Progress on adjusting biaxial strain in the (001) plane to bring the mean nearest-neighbour distance of FeNi6Pt (P4/mmm) to a target value

The question for FeNi6Pt (P4/mmm) is at which biaxial strain in the (001) plane its mean nearest-neighbour distance reaches 2.491 Å, within 0.003 Å. We answer it with PET-OMat-S calculations in UPET. We can run the calculation at -4.5, -3, -1.5 and 0 %, but not at settings between these values.

The first run, at −4.5 %, gives 2.428 Å. Our current value was too low. Physics helps here: stretching a crystal usually moves its atoms apart. That fixes the side of the next setting, −3 %, and the run there gave 2.466 Å. Taking a straight line through the last two runs, we expect the target near −2.0 %. The run at −1.5 %, the nearest setting available, gives 2.489 Å. That result falls inside the tolerance, and the search ends after three runs.